The aim here is to find the share of Se replaced by S at which the band gap of Zn3Be2Te3Se2 (R3m) comes to 0.80 eV, within 0.02 eV. Each step is a PBE calculation run in VASP. Since calculations could be done at 0, 25, 50, 75 and 100 % only, the question must be answered among these values.

A first calculation at 50 % yields 0.63 eV. This is too low, and a single run does not tell us which way to move, so a second run is made at 100 %. It gives 0.49 eV.

The step was in the wrong direction. Turning back, we try 25 %, which gives 0.76 eV. Still short of the target, we push on to 0 %, where the result is 0.81 eV. We have thus reached 0.80 eV within the tolerance, and the search finishes here.